Using PBEsol in VASP, we determined the pressure required for the mean nearest-neighbour distance of Co2NiRuSi8 (P4/mmm) to equal 2.3029 Å within 0.0010 Å. Runs are available at 0, 2, 4, 6 and 8 GPa and at no other settings.

The search started at 8 GPa, where the value obtained was 2.2890 Å.

The current result was too low, and given that pressure usually brings the atoms closer together, the appropriate next setting was 6 GPa. This run returned 2.2956 Å.

A linear estimate based on the last two runs places the target near 3.8 GPa. We therefore calculated at 4 GPa, the closest available setting, and obtained 2.3022 Å.

With this value inside the tolerance, the search was concluded.

The following table gathers every run mentioned in this section, arranged in the order in which each was made.

\begin{tabular}{lr}
\hline
pressure (GPa) & mean nearest-neighbour distance (Å) \\
\hline
8 & 2.2890 \\
6 & 2.2956 \\
4 & 2.3022 \\
\hline
\end{tabular}